The aim is to find the biaxial strain in the (001) plane at which LuNbSi2O8 (I-4m2) has a volume per atom of 10.386 Å³ to within 0.040 Å³. Each run is a PBEsol calculation in VASP. Only -3, -1.5, 0, +1.5 and +3 % can be used as settings for the runs.

At -1.5 %, the first calculation yields 10.509 Å³.

Because stretching a crystal usually gives it more volume, a value that is too high points to -3 % as the next setting. That run gives 10.300 Å³. Neither -3 % nor -1.5 % gives a result within the tolerance, although the target of 10.386 Å³ lies between them and no setting exists in between. The best is -3 %, with 10.300 Å³. A straight line through both results meets the target at roughly -2.4 %.